Search over 11 crystals of space group Pm-3m for a mean nearest-neighbour distance of 2.3487 Å, within 0.0200 Å. Method: r2SCAN. Program: the unnamed code. One candidate per run. Known mean atomic mass for each candidate:

```
candidate	mean atomic mass (u)
Ba3SrO4	70.45
InNi3N	60.98
Y3InO	79.51
TaMo3C4	64.61
Al4Ni11Cu	51.07
Zr4As3N	75.46
La3InO	109.51
ZrIn3N4	61.46
Sr3VO4	47.22
La3ScO	95.54
Sr3GeO	70.30
```

The choice follows a trend seen in earlier results for crystals of space group Pm-3m. There, a higher mean atomic mass mostly means a larger mean nearest-neighbour distance.

Starting with Y3InO gives a mean nearest-neighbour distance of 2.5833 Å. That is too high. So the next candidate has a lower mean atomic mass: ZrIn3N4, with 61.46 u. It gives 2.3417 Å. That matches 2.3487 Å. Search done after two runs.